Among 16 crystals that contain tin, one is sought whose band gap equals 4.95 eV within 0.09 eV. The candidates are calculated one after the other with PBEsol in Quantum ESPRESSO 7.5. The crystal structures had been relaxed with PBE before these calculations.

The mean atomic mass is known for every candidate and is given in the following table.

```
candidate            mean atomic mass (u)
CuSnP2 (I-42d)                      61.05
Al2Ni7Sn2 (P-6m2)                   63.84
SnSiO4 (I4_1/a)                     35.13
Li2SnF6 (P-31m)                     27.40
Hg2Sn2TeSeS2 (Pmm2)                113.66
Si2Sn3Pb3 (P3m1)                   129.24
Zr3Sn3N8 (R3)                       52.99
Zr2SnPbO6 (Pmm2)                    60.44
CdSnF4 (R-3m)                       51.19
GeSn3O8 (R-3)                       46.40
Ba2SnO4 (I4/mmm)                    65.34
In2NiSn (P3m1)                     101.76
SiGe3SnPbN8 (Pm)                    48.85
KAgSnF6 (F-43m)                     42.19
SnGeSiC (Pmm2)                      57.86
SiSn2Pb7 (R3m)                     171.59
```

Among crystals that contain tin, the band gap has in earlier results mostly fallen as the mean atomic mass rises, and the search is guided accordingly. The first candidate is Ba2SnO4, whose band gap comes out as 2.35 eV. Since the value is too low, a candidate with a lower mean atomic mass is chosen, namely Li2SnF6 (27.40 u). The calculation gives 4.91 eV. The result matches the target of 4.95 eV within the tolerance, so this crystal is the one looked for, found after two runs.